**Pressure needed for a target elastic constant C11 of CoSi2 (fluorite)**

This search varies the pressure for CoSi2 (fluorite). The target elastic constant C11 is 262.93 GPa, within 1.00 GPa. Each run is a calculation with PBEsol in VASP. Runs are possible only at 0, 1.5, 3 and 4.5 GPa.

Run 1 is at 4.5 GPa. It gives 286.75 GPa. The first run used a setting at one end of the range. Its value was too high. Only settings on one side remain. The next run uses 3 GPa. It gives 278.73 GPa. A linear estimate from the last two runs gives about 0.0 GPa. The run is made at 0 GPa, the nearest setting. Result: 262.35 GPa. This lies within the tolerance. The search is complete after three runs.

The table gives every run in sequence.

```
pressure (GPa)  C11 (GPa)
4.5                286.75
3                  278.73
0                  262.35
```